We searched 14 crystals of space group P6_3/mmc for one with a density of 9.63 g/cm³, within 0.40 g/cm³, calculating the density of each candidate in turn with LDA in the unnamed plane-wave code. The following table lists the mean atomic mass, already known for each candidate.

| candidate | mean atomic mass (u) |
|---|---|
| InSe | 96.9 |
| Te | 127.6 |
| Pd | 106.4 |
| AlN | 20.5 |
| Ru | 101.1 |
| K | 39.1 |
| BN | 12.4 |
| GaN | 41.9 |
| Ti3Al | 42.6 |
| Mo | 96.0 |
| BaO | 76.7 |
| La | 138.9 |
| MoS2 | 53.4 |
| Cu | 63.5 |

Earlier results for crystals of space group P6_3/mmc showed that those with a higher mean atomic mass mostly had a higher density, and this guided the choice of candidates. First, Mo was calculated, giving a density of 10.43 g/cm³. Because the last result was too high, Cu, with a lower mean atomic mass of 63.5 u, was calculated next and gave 9.71 g/cm³. This was the crystal in question, found after two runs.